We run Quantum ESPRESSO with PBEsol on Ge3Sb2O9 (single layer) and change the strain along the line at right angles to a shortest lattice vector under uniaxial stress until the effective electron mass lands on 5.43 mₑ, within 0.01 mₑ. Here the calculations cover 0, +0.5, +1 and +1.5 % and no other settings.

We begin with 0 %, which gives 5.50 mₑ. Starting at an end of the range, we get a value that is too high. That leaves one direction to search in. +1 % comes next and gives 5.37 mₑ. If we draw a straight line through the last two points, it reaches the target near +0.54 %. We run the closest available setting, +0.5 %, and get 5.43 mₑ. That falls inside the tolerance around the target, and we are done after three runs.

Below, the runs appear in the order we made them, each one as described above.

| strain (%) | electron mass (mₑ) |
|---|---|
| 0 | 5.50 |
| 1 | 5.37 |
| 0.5 | 5.43 |